Suppose we need the volume per atom of ZnCdO2 (R3m) to be 14.43 Å³, within 0.01 Å³. We find the biaxial strain in the (11-20) plane that achieves this by calculating with SevenNet-l3i5+D3(BJ) in SevenNet 0.13.0 at one setting after another. The calculations can only be run at the following settings: -1, -0.5, 0, +0.5 and +1 %.

A first run at 0 % returns 14.32 Å³. The result so far is too low. Since stretching a crystal usually gives it more volume, the next setting should lie on the side that corrects this, so we ran +0.5 %, which gave 14.37 Å³. From a linear estimate based on the last two runs, about +1.10 % should reach the target. The closest setting available is +1 %, giving 14.43 Å³. That is close enough to the target of 14.43 Å³, and no further runs were needed. In total the search took three runs.